### Search for a target density among crystals of four elements

Calculations with SevenNet-0 in SevenNet 0.13.0, made for one candidate at a time, are used to identify which of 13 crystals of four elements has a density of 5.1 g/cm³, within 0.2 g/cm³.

Listed below is the mean atomic mass of each candidate, known before the search.

```
candidate,structure,mean atomic mass (u)
Nb2Mo2CN3,P2/m,54.0
SiGeSn2O8,I-4,38.8
Y2Sc2InN5,I4/mmm,45.3
AlGa2AsP2,P3m1,50.5
NiPt7Si6Ge2,Pm,108.6
Ba2SrTi3O9,Cm,43.3
Na2ZnSnO4,C2/m,36.8
YAl2InO6,Cm,35.4
Ti2TaSiC2,P-6m2,54.8
KVAg2F6,Fm-3m,42.0
CoPdRu2Si2,P-6m2,70.6
ZrTiGe2O6,I4mm,38.0
BaZr2SnO6,Pmm2,53.4
```

Guided by earlier results for crystals of four elements, in which a higher mean atomic mass mostly came with a higher density, the search picks its candidates accordingly. As a starting point, Ti2TaSiC2 is calculated, giving a density of 7.3 g/cm³. This is too high, so a crystal with a lower mean atomic mass comes next: YAl2InO6, whose mean atomic mass is 35.4 u. It gives 5.0 g/cm³. That crystal meets the target of 5.1 g/cm³, and the search stops here.